Runs at different values of the biaxial strain in its plane were performed with PBEsol in GPAW in order to bring the band gap of MnBr2 (single layer) to 1.402 eV, within 0.005 eV. Runs are possible at 0, +0.5, +1 and +1.5 % only, and no other settings were considered.

The initial run is performed at 0 % and gives 1.298 eV. A value that was too low was obtained at the extreme setting used first, so that only one side of the range was left to be searched. The calculation with +1 % gave 1.371 eV. The last two runs define a straight line that meets the target near +1.42 %. The closest setting that can be used is +1.5 %, which gives 1.404 eV. This is within the tolerance of the target, 1.402 eV, and the search was ended after three runs.